The energy above the undeformed crystal of Ta (bcc) as a function of shear strain ε_xy

In this example, runs with PBE in the unnamed plane-wave code are made at different settings of shear strain ε_xy until the energy above the undeformed crystal of Ta (bcc) lies within 0.3 meV/atom of 1.2 meV/atom. For this question, the available settings are +0.29, +0.57, +0.86, +1.14, +1.43, +1.71 and +2 % only.

At +1.43 %, the starting point, the result is 3.4 meV/atom. Result so far: too high. Physical basis for the next step: the energy rises as the crystal is deformed further. Next setting: +0.57 %, giving 0.5 meV/atom. Since the target falls between the values at +0.57 % and +1.43 %, the next run is at +1.14 %. It gives 2.1 meV/atom. With the target enclosed by the runs at +0.57 % and +1.14 %, we run at +0.86 %, which lies between them, and obtain 1.2 meV/atom. The target is reached within the tolerance after four runs, and the search ends here.